Which of 9 crystals of two elements has a density of 2.12 g/cm³, within 0.20 g/cm³? We compute the density one candidate at a time with HSE06 in VASP. The known mean atomic mass of each candidate:

```
candidate         mean atomic mass (u)
PbSe (CsCl type)                143.09
BeS (P6_3/mmc)                   20.54
ZnO (CsCl type)                  40.69
MgS (wurtzite)                   28.18
MnO (WC type)                    35.47
ZrN (rock salt)                  52.62
ZnS (wurtzite)                   48.72
CdS (rock salt)                  72.23
HfS2 (CdI2 type)                 80.87
```

For crystals of two elements, earlier results mostly pair a higher mean atomic mass with a higher density, and this guides the search. The search begins with ZnO, at 7.26 g/cm³. Above the target, hence BeS next, whose mean atomic mass of 20.54 u is lower. Result: 1.79 g/cm³. A straight line through the last two results puts the target at a mean atomic mass of about 21.76 u. Closest among those left is MgS (28.18 u), which gives 2.06 g/cm³. That matches 2.12 g/cm³ within tolerance, and this crystal is the one looked for, found after three runs.